The minimum optical phonon frequency is to be calculated with r2SCAN in the unnamed code, one crystal at a time, until one of 10 crystals that contain sulfur is found with a value of 66.1 cm⁻¹, within 2.0 cm⁻¹.

Known values of the mean atomic mass for the candidates are as follows.

| candidate | mean atomic mass (u) |
|---|---|
| Li2MgSiSe3S (Cm) | 41.91 |
| MgCd5S6 (Cm) | 64.89 |
| MgZn3S4 (P3m1) | 43.59 |
| Hg5Te2S3 (R3m) | 135.43 |
| Ga2S3 (Imm2) | 47.13 |
| NaCdAgSiS4 (I-4) | 49.95 |
| MgAg2SnS4 (I-42m) | 60.87 |
| TaCu3S4 (I-42m) | 62.48 |
| HfZnCu2S4 (I-42m) | 62.40 |
| CuInS2 (I-42d) | 60.62 |

In earlier results for crystals that contain sulfur, those with a higher mean atomic mass mostly had a lower minimum optical phonon frequency. This trend is used to decide which candidate to try next.

We start with CuInS2. Its minimum optical phonon frequency comes out as 72.0 cm⁻¹.

The value is too high, so the search turns to a higher mean atomic mass: TaCu3S4, at 62.48 u, gives 68.0 cm⁻¹.

This value satisfies the tolerance, and the search among the crystals stops with this one.